For Mn4Ni3Pd (Im-3m), I look for the pressure that brings the density to 9.280 g/cm³, with a tolerance of 0.030 g/cm³. Each run is an LDA calculation in Quantum ESPRESSO. The settings at which I am able to carry out runs are 0, 4, 8 and 12 GPa.

I start with a run at 0 GPa and obtain 8.929 g/cm³. My result is too low at this point. Since pressure raises the density, the next setting should be 8 GPa. It gives 9.292 g/cm³. That meets the tolerance, and the search is complete. Interpolating between the runs, I would reach exactly 9.280 g/cm³ at about 7.74 GPa.